At what biaxial strain in the (0001) plane does the density of TiSiC2 (P3m1) reach 3.341 g/cm³, within 0.009 g/cm³? Calculations with PBE in Quantum ESPRESSO answer this question. Runs are possible at 0, +1.2, +2.4 and +3.6 % and at no other setting.

The first run, at +1.2 %, gives 3.449 g/cm³. At this stage the value is too high. Because stretching a crystal usually lowers its density, the search moves to +2.4 %. The result is 3.392 g/cm³. By a linear estimate, the target lies at about +3.5 %. The closest setting we can use is +3.6 %, which gives 3.337 g/cm³. This lies within the tolerance. The search ends here.